**Finding the pressure that gives Pb4TeSe2S (Pmm2) a chosen lattice parameter a**

This section determines the pressure that brings the lattice parameter a of Pb4TeSe2S (Pmm2) to 4.274 Å within 0.005 Å. The calculations use PBEsol in Quantum ESPRESSO. We can run the calculation only at 0, 1.5, 3 and 4.5 GPa.

The search opens with a run at 0 GPa. It yields 4.345 Å. The value so far is too high. Since pressure usually shortens the lattice parameters, the next run moves to 3 GPa, which gives 4.271 Å. The value falls within the tolerance, which concludes the search.